Which share of C replaced by P gives TaC (rock salt) the wanted mean nearest-neighbour distance

At what share of C replaced by P does the mean nearest-neighbour distance of TaC (rock salt) come to 2.3535 Å within 0.0100 Å? I determined this with LDA calculations in GPAW. The available runs cover 0, 25, 50, 75 and 100 % and nothing in between.

Starting at 100 %, I obtain 2.4920 Å. My first run used a setting at one end of the available range, and the value came out too high. That left only the settings on one side. I ran 75 % next, and it gave 2.4295 Å.

A linear estimate gives about 45 %. The nearest available setting is 50 %, and there the value is 2.3583 Å. That is within the tolerance, so I ended the search here after three runs.